We search 9 boron vacancies for a defect formation energy of 5.9 eV, within 0.2 eV. Candidates are calculated one by one with PET-OMat-S in UPET.

From earlier calculations, the candidates have these outward shifts of the neighbours:

| candidate | crystal structure | defect | mean outward shift of neighbours (Å) |
|---|---|---|---|
| B8PN7 | Cm | B vacancy (site 3 of 8), cell of 47 atoms | 0.2 |
| ZnRuB4 | Pmm2 | B vacancy (site 2 of 2), cell of 23 atoms | −0.1 |
| GaBP2 | P3m1 | B vacancy, cell of 35 atoms | −0.3 |
| Co9Ge4B2 | I-42m | B vacancy, cell of 29 atoms | 0.0 |
| LaB4C2 | P4/mmm | B vacancy, cell of 27 atoms | 0.0 |
| AlB4P5 | Cm | B vacancy (site 2 of 4), cell of 29 atoms | −0.1 |
| B4SbP3 | P-43m | B vacancy, cell of 31 atoms | −0.1 |
| MgTiB2O6 | R-3 | B vacancy, cell of 39 atoms | 0.3 |
| Fe2B | I4/mcm | B vacancy, cell of 23 atoms | 0.0 |

Earlier results on boron vacancies show outward shift of the neighbours and defect formation energy rising together in most cases. So a larger outward shift of the neighbours points to a higher defect formation energy. The first calculation, for the B vacancy in LaB4C2, gives a defect formation energy of −0.2 eV. The value is too low. Next comes the B vacancy in MgTiB2O6, whose outward shift of the neighbours is larger, at 0.3 Å. It gives 9.9 eV. Assuming a straight line through the last two results, the target lies at an outward shift of the neighbours of about 0.2 Å. We pick the B vacancy in B8PN7, whose outward shift of the neighbours of 0.2 Å is closest, and get 5.6 eV. No crystal was found. Judging by the results and the search rule, the wanted outward shift of the neighbours lies between 0.2 Å and 0.3 Å. Every untried candidate falls outside this window. The nearest value came from the B vacancy in B8PN7, with 5.6 eV.